**Finding the right strain along [111] under uniaxial stress for a target mean nearest-neighbour distance in InAs (zinc blende)**

At which strain along [111] under uniaxial stress does the mean nearest-neighbour distance of InAs (zinc blende) come to 2.598 Å, within 0.002 Å? I tried to answer this with LDA calculations in Quantum ESPRESSO 7.5. I could only run the calculations at -1.5, -0.75, 0, +0.75 and +1.5 %, so the answer has to come from those settings.

My first run, at 0 %, gives 2.610 Å. So far the value was too high. It is well established that stretching a crystal usually moves its atoms apart, so the next setting to try was −0.75 %, and it gave 2.603 Å.

By a straight line through the last two points, the target should lie around −1.29 %. At −1.5 %, the nearest setting, the result is 2.595 Å. Neither −1.5 % nor −0.75 % comes close enough, even though these neighbouring settings bracket the target of 2.598 Å. Of the two, −1.5 % gets nearer, with 2.595 Å. Drawing a straight line between their results, I estimate the target would be reached at about −1.22 %.